Searching crystals that contain antimony for a set effective electron mass

Which of 11 crystals that contain antimony had an effective electron mass of 0.153 mₑ, within 0.010 mₑ? We calculated one candidate after another with HSE06 in the unnamed code. The geometries used here came from an earlier relaxation with r2SCAN.

The table below lists the minimum direct gap of each candidate from earlier calculations.

| candidate | structure | minimum direct gap (eV) |
|---|---|---|
| B3SbAsP | P3m1 | 2.2 |
| GaIn4Sb2P3 | Imm2 | 0.4 |
| GaIn5SbP5 | Pmm2 | 0.7 |
| Al3SbAsP | P3m1 | 1.4 |
| Al5Sb4As | R3m | 1.1 |
| Cd2Ge2Sb3P | C2 | 0.4 |
| Al6SbAs3P2 | P3m1 | 1.2 |
| AlGa2InSb4 | P3m1 | 0.6 |
| Sr2Ca2BiSbO | I4mm | 1.5 |
| AlGa2In2Sb5 | I-4m2 | 0.7 |
| Hf2InPt2Sb | I-42d | 1.2 |

In earlier results for crystals that contain antimony, the effective electron mass was mostly larger when the minimum direct gap was larger. The candidates were chosen with this in mind. First, Hf2InPt2Sb was calculated and gave 0.644 mₑ. Too high: the next choice was GaIn4Sb2P3, whose minimum direct gap was smaller at 0.4 eV. The result was 0.046 mₑ. The value fell short of the target, so we moved to a larger minimum direct gap and took GaIn5SbP5 (0.7 eV), which gave 0.071 mₑ. Too low: the next choice was Al5Sb4As, whose minimum direct gap was larger at 1.1 eV. The result was 0.148 mₑ. This crystal was the one sought, which ended the search.